A target uniaxial stress of −4.51 GPa for TiSnPb2O6 (I4mm), within 0.40 GPa, is approached by varying the strain along [100] under uniaxial stress, with each run computed using PBEsol in VASP. Only the settings -2, -1, +1 and +2 % were accessible to the calculations.

An initial run at +1 % yields 2.03 GPa. The value obtained so far was too high. Since more stretching needs more tensile stress, the search was moved to −1 %, where −2.11 GPa was obtained. Linear estimation based on the last two runs gives a setting of about −2.2 %. The run at −2 %, the closest available, results in −4.32 GPa. With this value, the target of −4.51 GPa is reached within the tolerance after three runs, and the search was stopped.